The task is to find which of 12 crystals that contain sulfur comes to a mean nearest-neighbour distance of 2.9073 Å, allowing 0.0200 Å. The candidates are calculated with PET-OMat-S in UPET, one at a time. The mean atomic mass of each candidate is already known and is listed in the table below.

| candidate | mean atomic mass (u) |
|---|---|
| AlGa2Ag3S6 (P31m) | 56.9 |
| Sn3PbSe3S (P4/mmm) | 104.0 |
| KLaSiS4 (P2_1/m) | 47.8 |
| Sn8Te4SeS3 (R-3m) | 102.2 |
| Cd6Se5S (P3m1) | 91.8 |
| Cr4GeS8 (F-43m) | 41.3 |
| Hg5SeS4 (I-4m2) | 121.0 |
| CsLi2CuS2 (P-6m2) | 45.7 |
| RbGaS2 (C2/c) | 54.8 |
| Zr2Pb3S7 (I4/mmm) | 85.7 |
| Hg2TeS (R-3m) | 140.2 |
| TiSn3Se4S4 (C2/m) | 70.7 |

For crystals that contain sulfur, previous calculations suggest that a higher mean atomic mass usually goes together with a larger mean nearest-neighbour distance. The search made use of this trend. For the first candidate, Cd6Se5S, the calculated mean nearest-neighbour distance is 2.6560 Å. Since the result is below the target, a crystal with a higher mean atomic mass is chosen next. This is Hg5SeS4, whose mean atomic mass is 121.0 u, and it gives 2.6121 Å. The result for Hg5SeS4 moved away from the target, against the rule of thumb, so the mean atomic mass is not all that counts. The search goes on from here. Since the result is below the target, a crystal with a higher mean atomic mass is chosen next. This is Hg2TeS, whose mean atomic mass is 140.2 u, and it gives 2.8928 Å. With this value inside the tolerance, this crystal is the one that was looked for.